At which biaxial strain in the (001) plane does the in-plane stress of ZrCu (CsCl type) reach 0.4 GPa, within 0.1 GPa? Calculations with r2SCAN in GPAW 26.7.0 are used to answer this. Calculations are available at -1.5, -0.75, +0.75 and +1.5 % and at no other settings.

The first run, at −0.75 %, gives −0.3 GPa.

It is known that more stretching needs more tensile stress. Given a value that is too low, the search turns to +0.75 %, where the result is 0.4 GPa.

Here the result agrees with the target of 0.4 GPa to within the tolerance, and the search closes after two runs.